Looking for the biaxial strain in the (10-10) plane that gives Al2GaN3 (P3m1) a band gap of 4.867 eV (within 0.020 eV). Using GLLB-SC in GPAW. Relaxation was done separately, with PBEsol. We can compute at -0.75, 0, +0.75 and +1.5 % and at no other settings.

Run 1, at +1.5 %, gives 4.452 eV. The value from the first run was too low. That run was already at an end of the available settings. So the search moves to the one side left. Next is 0 %, with 4.814 eV. Step helped, but too small. Continued to -0.75 %. Value: 4.877 eV. This is within the tolerance of the target. The search ends. For exactly 4.867 eV, interpolation gives about -0.631 %.